Target Fermi velocity for AlNi (CsCl type) through adjustment of the biaxial strain in the (110) plane

The question here is at which biaxial strain in the (110) plane the Fermi velocity of AlNi (CsCl type) reaches 7.059 ×10⁵ m/s, within 0.009 ×10⁵ m/s. We answer it with PBE calculations in VASP. We can run the calculation at -3, -2, -1 and 0 %, and at no other setting.

At 0 %, the first calculation gives 6.949 ×10⁵ m/s. Since the first run, at the very edge of the range, fell short of the target, the search could only move one way. The run at -1 % followed and returned 7.004 ×10⁵ m/s.

A straight line through the last two runs reaches the target at about -2.0 %. The nearest available setting is -2 %, which gives 7.064 ×10⁵ m/s. With this result inside the tolerance, the search is complete. It took three runs in total.

For reference, every run is collected in the following table in the order it was carried out.

```
strain (%),mean Fermi velocity (×10⁵ m/s)
0,6.949
-1,7.004
-2,7.064
```